We want to find the biaxial strain in the (0001) plane at which the volume per atom of TaWMoN3 (R3) reaches 10.60 Å³, within 0.02 Å³. To answer this, we run PBE calculations in the unnamed code. We are restricted here to a fixed set of settings, namely -1.5, -0.75, 0, +0.75 and +1.5 %.

At 0 %, the first calculation yields 10.48 Å³.

The result is too low. Physics helps with the next choice here: stretching a crystal usually gives it more volume. Following this, we move to +1.5 %, which gives 10.71 Å³.

A linear estimate from the last two runs points to about +0.78 %. The nearest setting we can use is +0.75 %, and it gives 10.59 Å³.

Since this falls within the tolerance, the search ends after three runs.